### Finding a target effective electron mass among crystals of three elements

Among 12 crystals of three elements, I searched for an effective electron mass of 0.556 mₑ within 0.020 mₑ, running PBE+D3 in VASP 6.6.1 for one candidate at a time. Geometries come from an earlier relaxation with PBEsol. For reference, here is the band gap of every candidate, taken from earlier calculations:

```
candidate          band gap (eV)
AlInS3 (R3c)               1.673
Rb4HCl3 (P4/mmm)           3.282
Al4AsP3 (Amm2)             1.331
Sr3AsCl3 (Pm-3m)           1.550
La2SeO6 (C2/c)             3.305
Si3SnO8 (C2)               3.582
SnPI (Cm)                  0.467
AlGa5N6 (P3m1)             2.180
CsPbI3 (I4/mcm)            1.405
K2Na3Cl5 (I4/mmm)          4.973
Zn2SeS (R3m)               1.554
Cs2SnCl6 (Fm-3m)           2.684
```

For crystals of three elements, previous results show a trend: larger band gap, mostly larger effective electron mass. The choice of candidates follows it. Starting with CsPbI3, the effective electron mass comes out as 0.179 mₑ. Below target, so the next candidate has a larger band gap: Si3SnO8 at 3.582 eV. It gives 0.754 mₑ. From a straight-line estimate the target should lie at a band gap of about 2.832 eV. Next is Cs2SnCl6 (2.684 eV), giving 0.562 mₑ. This crystal meets the target within the tolerance. Total: three runs.